Using the unnamed code with r2SCAN, runs for Cd2SiGeO6 (R3) at different values of strain along [0001] under uniaxial stress are made until the volume per atom comes within 0.01 Å³ of 10.88 Å³. Only 0, +0.8, +1.6 and +2.4 % are available as settings for the runs.

Starting point 0 % yields 10.83 Å³. Result too low at this point. It is known that stretching a crystal usually gives it more volume. Following that, +1.6 % was tried and gave 10.93 Å³. A straight line through the last two runs reaches the target near +0.80 %. The nearest available setting is +0.8 %, which gives 10.88 Å³. Close enough to 10.88 Å³. Done after three runs.